Dependence of the in-plane stress of MoSe2 (P6_3/mmc) on the biaxial strain in the (0001) plane

Which biaxial strain in the (0001) plane brings the in-plane stress of MoSe2 (P6_3/mmc) to −3.685 GPa, within 0.300 GPa, was established by successive PBE+D3(BJ) calculations with VASP. Calculations are available only at -1.5, -0.75, +0.75 and +1.5 %, so the search is confined to these settings.

Starting at +1.5 %, the calculation gives 3.134 GPa. Because more stretching needs more tensile stress, a result that is too high points to the side of the range where +0.75 % lies, and the run at that setting gave 1.609 GPa. According to a linear estimate from the last two runs, the target lies near −1.85 %. At −1.5 %, the nearest setting available, the calculation yields −3.497 GPa. This lies within the tolerance, and the search ended there.